We had 11 films that contain tin and wanted one with an ionisation energy of 5.80 eV, give or take 0.10 eV. Each candidate took its own LDA calculation in CP2K, one after the other. All the crystal structures had been relaxed beforehand with r2SCAN, and those were the structures the calculations used.

Earlier calculations had already given us the band gap of all the candidates. They are listed here.

```
candidate	crystal structure	film	band gap (eV)
Si3GeSn2(100)	Imm2	8.2 Å, H-capped	0.68
SiSn(100)	Imm2	4.2 Å, H-capped	1.84
Cs2SnBr6(111)	Fm-3m	18.7 Å	1.35
GeSn5C4(11-20)	R3m	3.7 Å	0.76
Cs2SnCl6(111)	Fm-3m	6.0 Å	2.80
Si3Sn(100)	P2/m	11.4 Å, H-capped	0.56
Cu2SnTe3(100)	Imm2	4.3 Å	0.32
Sn2Pb3Se4S(11-20)	R3m	8.5 Å	0.87
Ge3Sn(10-10)	P-3m1	3.6 Å, H-capped	1.16
MgSnAs2(110)	I-42d	10.8 Å	0.82
ZnSnO3(0001)	R-3	14.0 Å	1.73
```

We relied on a trend from earlier results for films that contain tin: a larger band gap mostly came with a higher ionisation energy.

The first candidate was Ge3Sn(10-10), and its ionisation energy came out as 4.54 eV. That was too low, so the next crystal had a larger band gap. It was SiSn(100), with 1.84 eV, and it gave 4.99 eV. With the result below the target, we chose Cs2SnCl6(111), which had a larger band gap at 2.80 eV, and got 6.92 eV. The search came up empty. What we had computed, together with the rule behind the search, put the wanted band gap between 1.84 eV and 2.80 eV. When we went through the candidates not yet tried, none of them had a band gap in that interval. Our closest result was 4.99 eV, for SiSn(100).